Question: at which biaxial strain in the (0001) plane does the band gap of GaInSe2 (P-6m2) reach 1.469 eV, within 0.040 eV? I answer it with GLLB-SC calculations in GPAW. Structure relaxation was done earlier, with r2SCAN+D3(BJ). Runs are possible at -1.6, -0.8, 0, +0.8 and +1.6 % only, so I have to work with those points.

Starting point: 0 %, giving 1.270 eV. This falls short of the target. I do not yet know the direction, so the second run is at -0.8 %. Result: 1.464 eV. The run at -0.8 % gives 1.464 eV, which meets the target. I stop here after two runs.